We look for a crystal with a Young's modulus of 89 GPa, allowing 10 GPa, among 11 crystals that contain silicon. One candidate at a time is calculated with PET-MAD-S 1.6 in UPET 0.3.1. The following table collects the volume per atom of the candidates from earlier calculations.

| candidate | structure | volume per atom (Å³) |
|---|---|---|
| Ta2Si2Ge3C | Cmm2 | 16.56 |
| Cs2SiS4 | C2/m | 32.16 |
| Si5Ge8Pb3 | Pmm2 | 24.99 |
| Sr2Ca2SiGe | Pmn2_1 | 30.34 |
| Ti3NbSi4 | Pm | 14.89 |
| Si4SnC5 | I-4m2 | 11.38 |
| Zr5Hf3Si8 | Pm | 17.41 |
| Si8GeSn6C | Amm2 | 23.58 |
| Si4Ge4SnPb3 | P1 | 26.62 |
| TaWSi2Ge2 | Amm2 | 14.68 |
| ZnIr2Si2 | P-3m1 | 14.61 |

Within crystals that contain silicon, the Young's modulus has mostly been lower where the volume per atom is larger, according to earlier results. This rule, limited to crystals that contain silicon, steers the choice of candidates.

First calculated is Cs2SiS4, and the result is 21 GPa.

The result falls short, and the next choice is Si4Ge4SnPb3, whose volume per atom of 26.62 Å³ is smaller. It yields 64 GPa.

The last two points, on a straight line, reach the target at a volume per atom near 23.40 Å³. The nearest candidate still untried is Si8GeSn6C (23.58 Å³), which gives 93 GPa.

That is within the tolerance of the target, and this crystal is the one we wanted.